Solution sheet: density of crystals that contain cobalt

Goal: a density of 10.4 g/cm³, within 0.3 g/cm³. Candidates: 10 crystals that contain cobalt. Method: MACE-MPA-0 in MACE, one candidate per run. The mean atomic mass of each candidate is already known:

| candidate | structure | mean atomic mass (u) |
|---|---|---|
| FeCo2Ni4Pd | P-4m2 | 64.36 |
| Ti6CoCu | P-6m2 | 51.21 |
| Fe2Co4SiPb | R-3m | 72.84 |
| Co2NiIr | P3m1 | 92.19 |
| CoNi2Pd | Cmmm | 70.68 |
| MnFeCo3Pd3 | P2/m | 75.86 |
| KCoF3 | cubic perovskite | 31.01 |
| FeCoPd2 | I-4m2 | 81.90 |
| Fe3Co2Ni7 | P-4m2 | 58.02 |
| MnCoNiPt | Pmmm | 91.91 |

We choose by mean atomic mass. For crystals that contain cobalt, a higher mean atomic mass has mostly gone with a higher density. MnFeCo3Pd3 is calculated first. Its density is 9.5 g/cm³. That is too low. So a crystal with a higher mean atomic mass is next: FeCoPd2, with 81.90 u. It gives 9.9 g/cm³. Draw a straight line through the last two results. It meets the target at a mean atomic mass of about 89.45 u. So we try MnCoNiPt, whose mean atomic mass is 91.91 u. It gives 11.9 g/cm³. Step back over the results. The rule and the values so far bound the mean atomic mass from 81.90 u to 91.91 u. No untried candidate fits inside these bounds. Best value reached: 9.9 g/cm³, for FeCoPd2. Runs made in total: three runs.